**Searching among films with (110) faces for a set value of ionisation energy**

Among 11 films with (110) faces, which one has an ionisation energy of 5.038 eV? The tolerance is 0.200 eV. Candidates are calculated one after another with HSE06@PBE in GPAW 26.7.0. The atomic positions and cell shapes were taken from a prior PBE relaxation. The candidates and their band gaps, known from earlier calculations, are shown in the table below.

```
candidate      crystal structure                     film  band gap (eV)
Si2N2O(110)               Cmc2_1                    4.7 Å            4.8
K3GaP2(110)                 C2/c                   14.6 Å            1.8
RbKCl2(110)               P4/mmm                    9.8 Å            6.0
AgGaS2(110)                I-42d                    6.1 Å            2.9
TaAlO4(110)               I4_1md                    9.2 Å            5.0
In3SbAs2(110)                  –  13 Å, Sb at the surface            0.7
SnPb2S3(110)              I4/mmm                   11.9 Å            1.6
Na2Te(110)          antifluorite                   12.9 Å            2.7
CsAu(110)              CsCl type                   15.5 Å            1.5
CaMgGe(110)         half-Heusler                    4.8 Å            0.9
Li2O(110)           antifluorite                    4.9 Å            4.4
```

For films with (110) faces, earlier results link the band gap and the ionisation energy. Where the band gap is larger, the ionisation energy is mostly higher. This guides the selection.

We start with Li2O(110). The calculation gives 5.990 eV.

The value is above the target. The next candidate needs a smaller band gap. AgGaS2(110) has 2.9 eV and gives 6.812 eV.

For AgGaS2(110), the result went the wrong way. The band gap alone does not determine the outcome. Since the value is too high, the next choice is CaMgGe(110), whose band gap of 0.9 eV is smaller. It yields 3.458 eV.

A straight line through the last two results puts the target at a band gap of about 1.8 eV. Of the crystals left, K3GaP2(110) comes nearest with 1.8 eV, and it gives 3.940 eV.

Too low, so we move to a larger band gap. The candidate is Na2Te(110), at 2.7 eV. The calculation yields 5.151 eV.

The tolerance is met by this crystal. The search took five runs in total.